We ask at which biaxial strain in the (100) plane the volume per atom of Mg2ZnHgO4 (P4/mmm) reaches 11.606 Å³, within 0.006 Å³, and answer this with calculations using MACE-MPA-0 in MACE. Runs are available at 0, +0.5, +1 and +1.5 % and at no other settings.

At 0 %, the first calculation yields 11.525 Å³. The current result is too low, and stretching a crystal usually gives it more volume. The next run therefore uses +0.5 % and yields 11.564 Å³. A linear estimate places the target at about +1.04 %. Taking the nearest available setting, +1 %, we obtain 11.606 Å³. This meets the target of 11.606 Å³ within the tolerance, so no further runs are needed.

For reference, the table below gives the full sequence of runs described so far.

| strain (%) | volume per atom (Å³) |
|---|---|
| 0 | 11.525 |
| 0.5 | 11.564 |
| 1 | 11.606 |